## Searching crystals that contain nitrogen for a given band gap

This section searches 9 crystals that contain nitrogen for a band gap of 3.42 eV, with a tolerance of 0.10 eV. The calculations use PBE0@PBE in GPAW and proceed candidate by candidate. The calculations start from structures relaxed with another method, PBEsol.

The following table gives the known mean atomic mass of each candidate.

| candidate | structure | mean atomic mass (u) |
|---|---|---|
| AlBN2 | P3m1 | 16 |
| Hf5SiN8 | I-4 | 74 |
| GaAl3N4 | P3m1 | 26 |
| YNbSN2 | P-6m2 | 48 |
| InBN2 | P3m1 | 38 |
| Hf2Si2GeSnN8 | Pm | 51 |
| Y2AsN | P3m1 | 67 |
| LiNO2 | Imm2 | 13 |
| AlGa2N3 | Immm | 35 |

Among crystals that contain nitrogen, a higher mean atomic mass has in earlier results mostly gone together with a smaller band gap. The search draws on this tendency.

We begin with Y2AsN, which gives 2.54 eV. Too low a result points to a crystal with a lower mean atomic mass. The choice is Hf2Si2GeSnN8, with 51 u. It yields 3.46 eV. With this result the target is met within the tolerance. This crystal is the answer, and the search took two runs.